### Tuning the mean nearest-neighbour distance of HfC (rock salt) through the biaxial strain in the (110) plane

To find the biaxial strain in the (110) plane at which HfC (rock salt) attains a mean nearest-neighbour distance of 2.310 Å, within 0.001 Å, we performed a series of PET-OMat-S calculations with UPET. Since runs are possible only at -1, -0.5, 0, +0.5 and +1 %, the answer is restricted to these values.

At 0 %, the initial run gives 2.322 Å. It is known that stretching a crystal usually moves its atoms apart. As the current result was too high, this pointed to -1 % as the next setting, and the run there gave 2.299 Å. A straight line through the last two results reaches the target at about -0.52 %. The nearest available setting is -0.5 %, which gives 2.311 Å. This value lies within the tolerance, so the search was complete after three runs.